The task for Ti3AlC (Pm-3m) is to find the biaxial strain in the (001) plane that brings its mean nearest-neighbour distance to 2.219 Å, within 0.002 Å, using r2SCAN calculations in the unnamed code. Only -2.25, -1.5, -0.75 and 0 % are available as settings for the runs.

At 0 %, the first calculation returns 2.256 Å. Result too high at this point. It is known that stretching a crystal usually moves its atoms apart. Following that, −1.5 % was tried and gave 2.231 Å. Fitting a straight line to the last pair of runs points to about −2.22 %. At −2.25 %, the nearest setting on offer, the result is 2.219 Å. Close enough to 2.219 Å. Done after three runs.